The task is to determine the biaxial strain in the (111) plane that brings the density of OsSi (P2_13) to 13.54 g/cm³ within 0.04 g/cm³. All runs use PBEsol in VASP. The accessible settings are limited to -2, -1, 0, +1 and +2 %.

Run 1 at -1 %: 13.73 g/cm³. Status: too high. Because stretching a crystal usually lowers its density, the search moves to +1 %, which yields 13.35 g/cm³.

From a straight line through the two latest results, the target falls at roughly 0.0 %. The closest available setting is 0 %. It yields 13.54 g/cm³. The result meets the target of 13.54 g/cm³ within tolerance. The search ends after three runs.

Runs described above, in the order in which they were made:

```
strain (%)  density (g/cm³)
-1                    13.73
1                     13.35
0                     13.54
```